The question is at which pressure the effective hole mass of K2CuBiBr6 (Fm-3m) reaches 0.370 mₑ, within 0.007 mₑ. Calculations with RPBE in SIESTA are used to answer it. No settings other than 0, 1, 2 and 4 GPa can be run.

Starting at 0 GPa, the calculation returns 0.450 mₑ. The opening run, at an outermost setting, returned a value above the target. All remaining candidates lie on one side of it. The search continues with 1 GPa, which gives 0.418 mₑ. A linear estimate based on the two most recent runs gives about 2.5 GPa. The nearest setting available is 2 GPa, and the result there is 0.391 mₑ. Since the last step fell short, the setting is pushed further to 4 GPa. The result is 0.355 mₑ. Between 2 GPa and 4 GPa there is no further setting to try. The target of 0.370 mₑ lies between their results, yet both miss the tolerance. The nearer result, 0.355 mₑ, belongs to 4 GPa. A linear estimate puts the crossing at about 3.2 GPa.